The aim is to find, among 11 crystals that contain aluminium, a crystal with a formation energy of −0.7675 eV/atom, accepted within 0.0400 eV/atom. Each candidate is calculated separately with PET-MAD-S 1.6, using UPET.

The table below lists the volume per atom of each candidate, taken from earlier calculations.

```
candidate	structure	volume per atom (Å³)
AlAsPN	Pmm2	15.4
AlIn2Sb2As	P3m1	30.7
Al2RhRu	P2/m	13.3
Al5Cu	P-3m1	15.2
AlIn3P2N2	Cm	18.9
Sc2AlGa3In2N8	C2/m	10.5
AlGaAsP3	Imm2	21.9
AlAg12SiSb2	Fmm2	18.1
AlGa2AsN4	Pm	11.8
Al5GaSb6	P31m	29.4
Al5InN6	Cm	11.2
```

Earlier results for crystals that contain aluminium show that those with a larger volume per atom mostly have a higher formation energy. The next candidate is chosen with this in mind.

The first crystal to be calculated is Al5Cu, and the result is 0.0078 eV/atom. To bring the value down, the next candidate should have a smaller volume per atom. The choice is Sc2AlGa3In2N8, at 10.5 Å³, which gives −0.7398 eV/atom. With this result inside the tolerance, the crystal is identified, and the workflow stops after two runs.